At which strain along [110] under uniaxial stress does the volume per atom of CdGeAs2 (I-42d) reach 24.670 Å³, within 0.030 Å³? Calculations with PBEsol in the unnamed plane-wave code answer this. Calculations are available only at the following settings: -3, -1.5, 0, +1.5 and +3 %.

Our starting point is 0 %, which gives 24.966 Å³. The value so far is too high. Since stretching a crystal usually gives it more volume, the next setting should lie on the side this indicates, so we try -1.5 %. It gives 24.815 Å³. If we draw a straight line through the last two results, it meets the target near -2.9 %. We run at -3 %, the closest setting available, and obtain 24.661 Å³. That is close enough to 24.670 Å³, and the search stops after three runs.